For PdTe (NiAs type), the mean nearest-neighbour distance depends on the thickness of a film with (11-20) faces. We look for the setting that gives 2.722 Å, within 0.002 Å, using vdW-DF3-opt1 in Quantum ESPRESSO. Only a fixed set of settings can be run: 6.2, 8.3, 10.4 and 12.5 Å.

Our first run is at 8.3 Å. It yields 2.695 Å. The result is too low, but one point alone does not show the direction. A second run at 10.4 Å gives 2.703 Å. That step brought us closer but did not reach the target. We go on to 12.5 Å and obtain 2.723 Å. The result lies within the tolerance, so no further runs are needed.